To find the thickness of a hydrogen-capped film with (10-10) faces that brings the minimum direct gap of Ge (P6_3/mmc) to 1.395 eV (within 0.050 eV), I ran a series of PBEsol calculations in GPAW. I can only run the calculations at 3.5, 6.9, 10.4 and 13.8 Å, so the answer has to come from one of those settings.

At 10.4 Å the first calculation gives 0.661 eV. The value is below the target, and with a single point I can't tell the direction, so I tried 13.8 Å next, which gives 0.513 eV. The change moved away from the target, so the next run was at 3.5 Å, in the other direction, which gives 1.414 eV. That falls inside the tolerance, and the search took three runs in total.